I searched for the share of Hf replaced by In that gave HfN (rock salt) a density of 8.47 g/cm³ within 0.30 g/cm³, calculating each setting with PBEsol in VASP 6.6.1. I was limited to runs at 0, 33.3, 66.7 and 100 %, so no intermediate settings were tried.

I started at 0 %, which gave 14.13 g/cm³. The result from the first run, made at an end setting, was too high. Because no setting existed past that end, the search could only continue in one direction, and 33.3 % gave 11.98 g/cm³. Drawing a straight line through the last two results put the target at roughly 88 %, so I ran the closest available setting, 100 %. It gave 8.51 g/cm³. The result was within the tolerance, which ended the search after three runs.